The task is to identify, from 12 crystals that contain tellurium, a crystal whose maximum zone-centre phonon frequency without LO shift equals 159.03 cm⁻¹ within 9.00 cm⁻¹. I proceed candidate by candidate, calculating the maximum zone-centre phonon frequency without LO shift with Stillinger-Weber in LAMMPS 22 Jul 2025. For each candidate the mean atomic mass is already known. It is listed in the following table.

```json
[
  {"candidate": "Zn2TeS (P-4m2)", "mean atomic mass (u)": 72.6},
  {"candidate": "Hg5TeS4 (I-4m2)", "mean atomic mass (u)": 125.9},
  {"candidate": "Zn2Cd2TeSeS2 (Amm2)", "mean atomic mass (u)": 78.3},
  {"candidate": "Hg4Te2SeS (P-42m)", "mean atomic mass (u)": 146.1},
  {"candidate": "Cd6TeSe2S3 (P3m1)", "mean atomic mass (u)": 88.0},
  {"candidate": "Zn3HgTe4 (P6_3mc)", "mean atomic mass (u)": 113.4},
  {"candidate": "Zn2CdTe2Se (Cm)", "mean atomic mass (u)": 96.2},
  {"candidate": "HgTe (P6_422)", "mean atomic mass (u)": 164.1},
  {"candidate": "Hg3Te2S (I-4m2)", "mean atomic mass (u)": 148.2},
  {"candidate": "Zn3HgTe3S (P3m1)", "mean atomic mass (u)": 101.4},
  {"candidate": "Zn5HgTe6 (Cm)", "mean atomic mass (u)": 107.8},
  {"candidate": "Hg2TeSe (P-4m2)", "mean atomic mass (u)": 151.9}
]
```

For crystals that contain tellurium, previous results indicate that the maximum zone-centre phonon frequency without LO shift is mostly lower when the mean atomic mass is higher. This tells me which candidate to take next. For Zn2CdTe2Se, the first candidate, I obtain 306.24 cm⁻¹. Since the value exceeds the target, the next candidate should have a higher mean atomic mass. I chose Hg2TeSe (151.9 u) and obtained 205.28 cm⁻¹. Too high. The next choice is therefore HgTe, with a higher mean atomic mass of 164.1 u. Its result is 155.86 cm⁻¹. I stop here, since this crystal meets the target of 159.03 cm⁻¹.